## Tuning the density of InSe (R3m) by strain along [0001] under uniaxial stress

This entry determines the strain along [0001] under uniaxial stress at which the density of InSe (R3m) reaches 5.42 g/cm³, within 0.01 g/cm³, using PET-OMat-S+D3(BJ) calculations in UPET. The data cover the settings 0, +1, +2 and +3 % and no others.

A first calculation at +1 % returns 5.45 g/cm³.

It is known that stretching a crystal usually lowers its density. With the current value too high, the next run uses +2 % and yields 5.41 g/cm³. Here the result is close enough to 5.42 g/cm³ to fall within the tolerance, which ends the search.